Finding the strain along [0001] under uniaxial stress that gives SrLi4 (P6_3/mmc) a chosen uniaxial stress

For SrLi4 (P6_3/mmc), we search for the strain along [0001] under uniaxial stress that gives a uniaxial stress of -0.45 GPa within 0.04 GPa. The calculations use PET-OMat-S in UPET 0.3.1. The available settings are -2.4, -1.2, +1.2 and +2.4 %, and no others.

The first run, at +1.2 %, gives 0.20 GPa. The current result is too high. It is known that more stretching needs more tensile stress. The search accordingly steps to -2.4 %, where the value becomes -0.43 GPa. With this value inside the tolerance, no further run is needed.